SnS2 (single layer): finding the biaxial strain in its plane that gives the wanted film height

This report tracks a search: we vary the biaxial strain in its plane for SnS2 (single layer) until its film height reaches 2.81 Å within 0.01 Å, calculating with LDA in GPAW 26.7.0. At present the workflow accepts just the settings 0, +1.5, +3 and +4.5 %.

Our first run uses 0 % and returns 2.93 Å. At the outermost setting the first run gives a value that is too high. The remaining candidates all lie on one side, and the next run, with +1.5 %, gives 2.89 Å. Drawing a straight line through the last two results, we expect the target at about +4.5 %. The closest setting we can use is +4.5 %, which gives 2.81 Å. The result matches 2.81 Å within the tolerance, and the search stops after three runs.